Our target is an effective hole mass of 0.469 mₑ, within 0.020 mₑ, among 10 crystals of space group Pm. Candidates are calculated one at a time with LAK in VASP.

The following table collects the band gap for each candidate, as obtained in earlier calculations.

```
candidate      band gap (eV)
Al5Ga2In3As10            1.2
BaTiSnPbO6               3.0
ScGa2BN4                 2.8
ZnGa2SnN4                0.8
AlIn3N4                  1.0
Al3BAs2P2                1.4
ScZnAlSnN4               1.4
Al3InAs2P2               2.2
AlIn3As4                 0.7
AlIn3P4                  1.9
```

We are guided by earlier results for crystals of space group Pm, in which a larger band gap mostly came with a larger effective hole mass.

We begin with AlIn3P4, whose effective hole mass comes out at 0.314 mₑ. To bring the result up, we pick a crystal with a larger band gap, namely Al3InAs2P2 (2.2 eV), and obtain 0.319 mₑ. Being below the target, this calls for a candidate with a larger band gap. ScGa2BN4, at 2.8 eV, gives 0.476 mₑ. This is within the tolerance of the target value, so this crystal is the one we were looking for, found after three runs.